At what biaxial strain in the (001) plane does the strain normal to the plane of TiNbMoN3 (Amm2) come to 0.38 % (within 0.08 %)? To find out, we ran PBEsol calculations in Quantum ESPRESSO. Runs can only be done at the following settings: -1.6, -0.8, +0.8 and +1.6 %.

We start at +0.8 % and get -0.40 %.

Given that a crystal that is stretched in a plane usually gets thinner across it, and with the last value too low, the search moves on to -1.6 %. That run gives 0.91 %.

From a straight line through the last two points, the target should be at roughly -0.63 %. At -0.8 %, the nearest setting, we get 0.43 %.

This falls inside the tolerance, so the search is finished.